Using UPET 0.3.1 with PET-OMat-S, we vary the strain along [010] under uniaxial stress for MgZn2CdO4 (Cm) until its volume per atom comes to 13.526 Å³, within 0.010 Å³. Runs are possible only at -3, -1.5, 0, +1.5 and +3 %, so the answer is limited to these settings.

Starting from 0 %, the calculation returns 13.432 Å³. So far the result is too low. It is known that stretching a crystal usually gives it more volume. This points to +1.5 % as the next setting, which yields 13.486 Å³. A linear estimate from the last two runs puts the target near +2.6 %. We run at +3 %, the closest available setting, and obtain 13.530 Å³. With this, the target is met and the search is complete.